The question for KF (rock salt) is at which strain along [001] under uniaxial stress its minimum direct gap reaches 6.95 eV, within 0.01 eV. I am answering it with r2SCAN+D3(BJ)-ATM calculations in the unnamed plane-wave code. I can only run calculations at the following settings: -2, -1, 0, +1 and +2 %.

My first calculation was at -1 %. The result is 7.01 eV. The result lies above the target. To find out which way to go, I added a run at +1 %, with a result of 6.94 eV. The run at +1 % gives 6.94 eV, which meets the target. I needed two runs. An interpolation between the runs places the setting for exactly 6.95 eV near +0.71 %.